## Searching crystals that contain tellurium for a specified effective electron mass

This search looks for a crystal with an effective electron mass of 0.099 mₑ, within 0.006 mₑ, among 11 crystals that contain tellurium. Each candidate is calculated separately with mBJ as implemented in VASP. Before these calculations, all structures were relaxed with HSE06. The table below lists the band gap of each candidate, taken from earlier calculations.

```
candidate	structure	band gap (eV)
GePbTe2	Pm	0.9
Ag2HgSiTe3S	Cm	1.0
Ag2HgSiTe4	I-42m	0.5
Ge3PbTe4	R3m	0.8
Pb2TeSe	P4/mmm	0.6
Ag2HgSiTe3Se	Cm	0.7
GeTe2	P4_12_12	0.9
CuAgHgSiTe4	I-4	0.5
Al5Sb3Te3	Pmm2	1.2
GePb3Te4	R3m	1.1
GeTe	R3m	0.6
```

For crystals that contain tellurium, earlier results indicate that the effective electron mass is mostly larger where the band gap is larger. This trend is used to select the next candidate.

1. GeTe is calculated first. Its effective electron mass is 0.179 mₑ.
2. With the value too high, the next choice is Ag2HgSiTe4, whose band gap of 0.5 eV is smaller. The calculation gives 0.098 mₑ.

This lies within the tolerance, which identifies this crystal as the one sought.